This section searches 8 crystals that contain sulfur for a minimum direct gap of 2.04 eV, within 0.07 eV. Each candidate is calculated in turn with DD-r2SCANH in the unnamed code. Before these calculations, all structures were relaxed with HSE06.

The table below lists the known mean atomic mass of each candidate.

```
candidate   structure  mean atomic mass (u)
AgGaS2          I-42d                    60
InCu2BS4          I-4                    48
LiAgB2S4          I-4                    33
Ba2HfSe2S2     I4/mmm                    96
Li2InBS4          I-4                    33
WMoS6            P4/n                    59
ZnGeS3            R-3                    47
Zn2HgS3            P1                    71
```

Within crystals that contain sulfur, the minimum direct gap is mostly smaller where the mean atomic mass is higher. This rule from earlier results directs the search. The first run is for ZnGeS3. It gives 2.33 eV. The target is lower than this. A higher mean atomic mass is needed. InCu2BS4, with 48 u, yields 2.57 eV. For InCu2BS4, the value went the wrong way. The mean atomic mass alone does not decide the outcome. The search continues. With the result above the target, we turned to WMoS6, whose mean atomic mass of 59 u is higher, and found 2.02 eV. The result matches the target of 2.04 eV within the tolerance. The search ends with this crystal.